The task is to find the thickness of a film with (110) faces at which KCl (rock salt) has a minimum direct gap of 4.396 eV, within 0.008 eV. I use PBE+D3(BJ)-ATM in the unnamed code for the calculations. You can choose among 6.8, 11.3, 15.8 and 20.3 Å, since these are the settings at which runs can be done.

Starting at 6.8 Å, I obtain 4.110 eV. My first run already used a setting at one end of the range, and its value came out too low. That leaves only settings on one side, so I try 11.3 Å next. It gives 4.345 eV. I moved in the right direction but fell short, so the next run is at 15.8 Å, further on. It gives 4.399 eV. This is within the tolerance of the target, so I stop here after three runs.